The question here: at what biaxial strain in the (110) plane does the in-plane stress of Cu3N (ReO3 type) reach 2.026 GPa, within 0.300 GPa? We answer it with r2SCAN+D3(BJ)-ATM calculations in the unnamed plane-wave code. Only the settings -1.6, -0.8, +0.8 and +1.6 % can actually be computed here.

We start at -0.8 % and get -1.463 GPa.

So far the result is too low. We know that more stretching needs more tensile stress. That points us to +0.8 %, and this run gives 1.393 GPa.

Closer, but short of the target, so the next run is at +1.6 %, a bit further. Result: 2.722 GPa.

The target of 2.026 GPa lies between the results for +0.8 % and +1.6 %, but neither is within the tolerance. The closest is +0.8 %, with 1.393 GPa. A straight line between the two results would reach the target at about +1.18 %.